### Finding the right pressure for the volume per atom of TaNbO5 (Immm)

In this part we want to find the pressure at which the volume per atom of TaNbO5 (Immm) reaches 13.81 Å³, within 0.01 Å³. To answer this we ran calculations with PBE in the unnamed code. The runs were limited to 0, 1.5, 3 and 4.5 GPa, so no other settings were available to us.

The run at 0 GPa comes out at 14.09 Å³. So far the value is too high. We know that pressure lowers the volume per atom, so the next step was 1.5 GPa, which gave 13.99 Å³.

A linear estimate based on the last two runs gives about 4.2 GPa. We ran 4.5 GPa, as close to that as possible, and obtained 13.80 Å³. This meets the target of 13.81 Å³ within the tolerance, which ends the search.